The runs below search 11 crystals that contain nitrogen for one whose band gap is 4.0 eV, allowing 0.2 eV either way. Each run covers one candidate and uses r2SCAN+D3(BJ) in GPAW. Before these calculations, all structures were relaxed with a different method, PBE+D3(BJ).

For every candidate, the mean atomic mass is already known. It is given in the following table.

```
candidate  structure  mean atomic mass (u)
Al3InB4N8       Pmm2                    22
ZnSiN2         P-6m2                    30
B2PN           P-6m2                    17
LiH2N       P4_2/ncm                     6
AlB3N4          Pmm2                    14
SiGeN2          P3m1                    32
LiH2N           Fddd                     6
ZnCdNCl         P3m1                    57
AlBSbN         P-6m2                    43
MgSiN2         P-6m2                    20
ZnSnN2         P-6m2                    53
```

Within crystals that contain nitrogen, previous results show an opposite trend between the two properties: as the mean atomic mass increases, the band gap mostly decreases. The next candidate is chosen with this in mind.

The search begins with ZnSiN2, which gives 0.0 eV.

That is below the target. The next candidate therefore has a lower mean atomic mass: LiH2N (P4_2/ncm), at 6 u, which gives 4.1 eV.

It matches the target of 4.0 eV, so the search ends here.